Our goal here: a volume per atom of 19.931 Å³ for InAg (WC type), within 0.002 Å³, by choosing the right biaxial strain in the (11-20) plane. All runs are done with PBEsol in VASP 6.6.1. You can pick from -2, -1, 0, +1 and +2 %, and no other settings are possible for the runs.

The first setting is 0 %, which gives 19.926 Å³.

It helps to remember that stretching a crystal usually gives it more volume. Our value is too low, so +2 % is the next setting on the right side, and it gives 19.999 Å³.

The runs at 0 % and +2 % bracket the target. We go to +1 %, between them, and get 19.930 Å³.

This is within the tolerance of the target, so the search stops here.

For the record, interpolation between runs gives about +1.01 % for exactly 19.931 Å³.